Finding the pressure that gives Ag (hcp) a chosen lattice parameter a

Suppose we want the lattice parameter a of Ag (hcp) to be 2.8918 Å, within 0.0020 Å. At which pressure does this happen? We find out through calculations with EAM, run in LAMMPS. Only 0, 1.5, 3 and 4.5 GPa are available as settings for the runs, and any answer must be chosen from among them.

Our first calculation, at 4.5 GPa, yields 2.8547 Å. With a value that is too low, we can use what physics tells us to pick the next setting. In this case pressure usually shortens the lattice parameters, which points toward 3 GPa, and that setting gives 2.8665 Å. The last two runs define a straight line that crosses the target at around −0.2 GPa. At 0 GPa, the closest setting to that, the result is 2.8925 Å. That is close enough to 2.8918 Å, so the answer is 0 GPa, where the value is 2.8925 Å. Altogether we needed three runs.